Which of 11 crystals that contain aluminium has a formation energy of -0.2583 eV/atom, to within 0.0400 eV/atom? Each candidate is calculated in turn with PET-OMat-S in UPET 0.3.1.

The candidates and their mean nearest-neighbour distance, taken from earlier calculations, are shown below.

```
candidate    structure  mean nearest-neighbour distance (Å)
CaAl2           I4/mmm                                 2.94
AlIn4As4P         Imm2                                 2.57
LaScAlN3          I4mm                                 2.03
AlBSb2            P3m1                                 2.41
ScAl2      cubic Laves                                 2.84
AlIrWMo           Pmmm                                 2.65
ScAlIn2N4        I-4m2                                 2.16
AlInAsP             Cc                                 2.46
Mg2NbAlS6           R3                                 2.39
Ta2AlIr           Pmmm                                 2.77
AlAg             P-3m1                                 2.77
```

For crystals that contain aluminium, previous results suggest that the formation energy is mostly higher when the mean nearest-neighbour distance is larger, and the candidates are chosen with this in mind.

AlAg is tried first and gives -0.0383 eV/atom. The value is above the target. The next candidate has a smaller mean nearest-neighbour distance: AlIrWMo, at 2.65 Å, which gives -0.2692 eV/atom. That matches the target of -0.2583 eV/atom, and the search stops after two runs.